The minimum direct gap of 13 crystals that contain nitrogen is calculated one by one with HSE06@PBE (GPAW 26.7.0) until one reaches 4.5 eV within 0.1 eV. Relaxation was done separately, with PBE. Candidates with their known mean atomic mass:

```
candidate,structure,mean atomic mass (u)
Li16Nb2N8O,R-3,16
Ga2InN3,Imm2,49
Zr2N2O,P1,45
Zr3N4,Fd-3m,47
Al3InN4,Pm,31
ZrSi4GeN8,R3m,28
Hf3Si3N8,Imm2,52
YAlN2,I4_1/amd,36
Ga3InN4,P-6m2,48
AlIn2N3,I-4m2,50
Ba2H3S6N,P-62m,40
Al5P4N,Imm2,27
Al4N3F3,C2,21
```

For crystals that contain nitrogen, earlier results give a trend: where the mean atomic mass is higher, the minimum direct gap is mostly smaller. The choice of candidates follows this.

First candidate: ZrSi4GeN8. Minimum direct gap: 2.6 eV.

To bring the result up, Li16Nb2N8O is calculated next, with a lower mean atomic mass of 16 u. It gives 4.7 eV.

From the last two results, linearly, target at mean atomic mass ≈ 17 u. Al4N3F3 comes closest with 21 u and gives 4.5 eV.

This is the crystal sought. Search closed.